This search looks for the biaxial strain in the (010) plane at which Li2GeO3 (Cmc2_1) reaches a volume per atom of 10.50 Å³, within 0.01 Å³. I ran the calculations with PET-OMat-S+D3(BJ) in UPET 0.3.1. In this setup, runs are possible only at -0.5, 0, +0.5 and +1 %.

Starting point: 0 %, result 10.57 Å³. The value so far is too high. Since stretching a crystal usually gives it more volume, I moved to -0.5 %, which gave 10.50 Å³. The result lies within the tolerance of the target, so no further runs are needed.